Here is the question. At which pressure does the lattice parameter c of BaClF (P4/nmm) reach 7.12 Å, within 0.01 Å? We answer it with r2SCAN+D4 calculations in VASP 6.6.1. The catch is that runs exist for 0, 1.5, 3 and 4.5 GPa and for nothing in between.

Start with 0 GPa. The value comes out at 7.21 Å.

Right now we are too high. From physics, pressure usually shortens the lattice parameters. So the next run should use 1.5 GPa. That run gives 7.14 Å.

The value improved but has not reached the target. So we continue to 4.5 GPa, which gives 7.03 Å.

Between 1.5 GPa and 4.5 GPa the value crosses the target. We try 3 GPa in that range and get 7.08 Å.

So no available setting meets the target of 7.12 Å. The neighbours 1.5 GPa and 3 GPa bracket it. Both results miss the tolerance. The nearer one is 1.5 GPa, giving 7.14 Å. A linear estimate puts the target at about 2.0 GPa.

All the runs are collected in the table that follows. The order is the order in which they were made.

| pressure (GPa) | c (Å) |
|---|---|
| 0 | 7.21 |
| 1.5 | 7.14 |
| 4.5 | 7.03 |
| 3 | 7.08 |